To find out at which strain along [0001] under uniaxial stress the density of YGa2 (P6/mmm) equals 6.37 g/cm³ to within 0.01 g/cm³, a series of PBEsol calculations was run in VASP. Only the settings -3, -1.5, 0, +1.5 and +3 % were available for the runs.

At 0 %, the first calculation gives 6.26 g/cm³.

It is known that stretching a crystal usually lowers its density. As the current value was too low, this pointed towards −1.5 %, and that run returned 6.32 g/cm³.

A straight line through the last two runs reaches the target at about −2.7 %, so the next run was made at the nearest available setting, −3 %, which gives 6.36 g/cm³.

This is close enough to the target of 6.37 g/cm³, so the search ended after three runs.